Which of 14 crystals of three elements has a formation energy of -0.6098 eV/atom, within 0.1000 eV/atom? The formation energy is calculated for one candidate at a time, with WC in SIESTA.

The mean atomic mass of each candidate is already known:

| candidate | mean atomic mass (u) |
|---|---|
| Sr2SnO4 (Cmce) | 51.14 |
| BaTiO3 (R3m) | 46.64 |
| In4Sb3As (P-4m2) | 112.44 |
| InCuAg2 (P3m1) | 98.53 |
| LiAlO2 (P4_12_12) | 16.48 |
| MgSiO3 (R32) | 20.08 |
| Ni2SiGe (Pmc2_1) | 54.53 |
| TiSiC2 (P3m1) | 24.99 |
| Ag2AuPd3 (Amm2) | 122.00 |
| MnAsS (Pnma) | 53.97 |
| Zr2N2O (I4/mmm) | 45.29 |
| Sr2SO (R-3m) | 55.82 |
| ZnSnS2 (R-3m) | 62.05 |
| MgCdO2 (P-4m2) | 42.18 |

We choose by mean atomic mass. For crystals of three elements, a higher mean atomic mass has mostly gone with a higher formation energy.

1. We begin with BaTiO3 and get -3.3895 eV/atom.
2. The result is below the target. We pick a crystal with a higher mean atomic mass. This is In4Sb3As, at 112.44 u. It gives -0.0884 eV/atom.
3. The last two results give a straight line. The target lies at a mean atomic mass of about 102.05 u. Of the candidates left, InCuAg2 is closest (98.53 u). It gives 0.1287 eV/atom.
4. The result for InCuAg2 moved away from the target. This goes against the rule of thumb. So the mean atomic mass is not all that counts. The search goes on. As the result is too high, Sr2SO is taken next, its mean atomic mass of 55.82 u being lower. The calculation gives -2.6389 eV/atom.
5. This is too low, so we need a higher mean atomic mass. ZnSnS2 has 62.05 u. Its result is -0.6246 eV/atom.

This is the crystal we were looking for.